## Finding the share of Se replaced by S that gives Ga2TeSe2 (I4_1md) a chosen Poisson's ratio

For Ga2TeSe2 (I4_1md), the question is which share of Se replaced by S brings the Poisson's ratio to 0.221 within 0.001. Calculations with PBEsol in VASP were used to find out. For this part of the report, the only settings that could be modelled were 0, 25, 50, 75 and 100 %.

The first run, at 100 %, gives 0.209. The first run used the setting at one end of the available range, and the value it gave was too low. This meant that only the settings on one side of it were left to try, so the next run used 50 %, which gave 0.215. The value moved towards the target without reaching it, so 25 % was tried next and gives 0.218. Moving in the same direction but further, to 0 %, gives 0.221. As this falls within the tolerance, no further runs were needed.